The task was to find, among 12 crystals that contain cobalt, one whose maximum zone-centre phonon frequency without LO shift was 227.5 cm⁻¹ within 7.0 cm⁻¹. Candidates were calculated one at a time with MACE-MPA-0 in MACE. The table gives the mean atomic mass of each candidate, known in advance.

<table>
<tr><th>candidate</th><th>mean atomic mass (u)</th></tr>
<tr><td>CoPdIr2Si8 (R-3m)</td><td>64.5</td></tr>
<tr><td>KAl9Co2 (P6/mmm)</td><td>33.3</td></tr>
<tr><td>BaCoPtAs2 (I-4m2)</td><td>108.2</td></tr>
<tr><td>MnCoNi (P3m1)</td><td>57.5</td></tr>
<tr><td>CoPtSi (P3m1)</td><td>94.0</td></tr>
<tr><td>Ta2Co9Mo (R3m)</td><td>82.4</td></tr>
<tr><td>Co2Pd (CdI2 type)</td><td>74.8</td></tr>
<tr><td>MnFe3Co2 (Cmmm)</td><td>56.7</td></tr>
<tr><td>Sr4CoCuN4 (C2/m)</td><td>52.9</td></tr>
<tr><td>Co5Ru3Si8 (Cm)</td><td>51.4</td></tr>
<tr><td>TiAl2Co (Heusler)</td><td>40.2</td></tr>
<tr><td>CoNi2Pt (Pmmm)</td><td>92.8</td></tr>
</table>

We relied on a trend seen earlier for crystals that contain cobalt, where those with a higher mean atomic mass mostly had a lower maximum zone-centre phonon frequency without LO shift.

The first candidate was TiAl2Co, with a maximum zone-centre phonon frequency without LO shift of 337.0 cm⁻¹. This was too high, so the next candidate had a higher mean atomic mass: MnCoNi, at 57.5 u. It gave 225.7 cm⁻¹. This was the crystal the search had been looking for, found after two runs.